Among 11 crystals of three elements, the search is for one with a band gap of 1.902 eV within 0.100 eV, using r2SCAN+rVV10 calculations in VASP 6.6.1, one candidate at a time. The crystal structures had been relaxed with r2SCAN before these calculations.

Each candidate's mean atomic mass, known beforehand, appears in the table below.

| candidate | structure | mean atomic mass (u) |
|---|---|---|
| Hf3CN2 | I4/mmm | 95.9 |
| GaAlN2 | Pmc2_1 | 31.2 |
| Y12SiO20 | I23 | 42.9 |
| InTlS2 | I4/mcm | 95.8 |
| ZrGeO4 | Cmmm | 38.0 |
| Mg2Zn3O5 | Imm2 | 32.5 |
| Mg2ZnO3 | P6_3/mmc | 27.0 |
| Nb2Pd3S8 | Pbam | 58.6 |
| Rb2SnI6 | Fm-3m | 116.8 |
| Ta3MoO6 | R3 | 73.5 |
| AlFe6Si | R-3m | 48.8 |

For crystals of three elements, earlier results point to a link: a higher mean atomic mass usually comes with a smaller band gap. The search uses this as a guide.

The first candidate is Rb2SnI6, with a band gap of 0.309 eV. Too low. Next comes Ta3MoO6, whose mean atomic mass is lower, at 73.5 u, and its result is 0.000 eV. This does not follow the rule of thumb: Ta3MoO6 lies further from the target than before, so more than the mean atomic mass is involved. The search continues. Since the result is below the target, the next candidate has a lower mean atomic mass. The choice is GaAlN2 (31.2 u), which gives 3.539 eV. From a linear estimate through the last two results, the target lies near a mean atomic mass of 50.8 u. The closest remaining candidate is AlFe6Si, at 48.8 u, which gives 0.000 eV. According to a straight line through the last two points, a mean atomic mass of about 39.3 u should meet the target. The closest remaining choice, ZrGeO4 at 38.0 u, gives 1.916 eV. Here the search stops, since this crystal meets the target within the tolerance.